Selecting from crystals that contain tin by their minimum direct gap

Among 10 crystals that contain tin, which one reaches a minimum direct gap of 0.725 eV within 0.100 eV? The minimum direct gap is calculated for a single candidate at a time, using HSE06 in the unnamed plane-wave code. From earlier calculations, the mean nearest-neighbour distance of each candidate is already known, and the table below lists these values.

| candidate | structure | mean nearest-neighbour distance (Å) |
|---|---|---|
| CdSnO3 | R3c | 2.077 |
| SnO2 | rutile | 2.059 |
| SnPb3Se4 | C2/m | 3.044 |
| BaSnO3 | cubic perovskite | 2.231 |
| ZnAg2SnSe3S | Cm | 2.471 |
| GeSn4Te5 | I4 | 2.965 |
| Cu2ZnSnSe4 | I-4 | 2.460 |
| Ba2ZrSnO6 | P4/mmm | 2.237 |
| Zn2GeSnO6 | R3 | 1.940 |
| TiSnO4 | P2_12_12_1 | 1.940 |

Among crystals that contain tin, a larger mean nearest-neighbour distance has mostly gone together with a smaller minimum direct gap in earlier results. This helps us decide which candidate to try.

1. The first candidate is SnO2, and its minimum direct gap comes out as 2.927 eV.
2. To bring the result down, we choose Cu2ZnSnSe4, whose mean nearest-neighbour distance is larger at 2.460 Å. The calculation gives 0.871 eV.
3. Going by a linear estimate through the last two results, the target lies at a mean nearest-neighbour distance near 2.488 Å. Among the remaining crystals, ZnAg2SnSe3S is closest with 2.471 Å, and it gives 0.812 eV.

This is the crystal we were looking for, and the search ends here.